# The minimum direct gap of crystals that contain nitrogen and the search for a target value

We want to find which of 12 crystals that contain nitrogen has a minimum direct gap of 0.8 eV, within 0.1 eV. We calculate the minimum direct gap for one candidate at a time with PBE in GPAW 26.7.0. Each candidate comes with a known mean atomic mass, listed in the table below.

```
candidate,mean atomic mass (u)
ScN (P6_3/mmc),29.48
Ba6SiTeN2 (P-6m2),100.77
ScB3N4 (P-43m),16.68
Al3BN4 (Pm),18.47
NaFeN (P6_3mc),30.95
Si3N4 (Fd-3m),20.04
Cd2SiSnN4 (Pc),53.46
Hf3N2O3 (Cmc2_1),76.44
YAl4BN6 (P3m1),24.31
AlGaIn2N4 (Cm),47.80
Si2GePbN4O2 (P1),42.40
MgSiN2 (I-42d),20.10
```

Among crystals that contain nitrogen, a higher mean atomic mass mostly goes with a smaller minimum direct gap, according to earlier results. This guides which candidate I pick next.

The first candidate is MgSiN2, and its minimum direct gap is 3.7 eV. Because the result is too high, we move to a higher mean atomic mass and choose Cd2SiSnN4 (53.46 u). Its result is 0.6 eV. From a linear estimate based on the last two results, we expect the target near a mean atomic mass of 51.31 u. The nearest remaining candidate is AlGaIn2N4, at 47.80 u, which yields 0.8 eV. At 0.8 eV, AlGaIn2N4 matches the target of 0.8 eV within the tolerance. In all, we make three runs.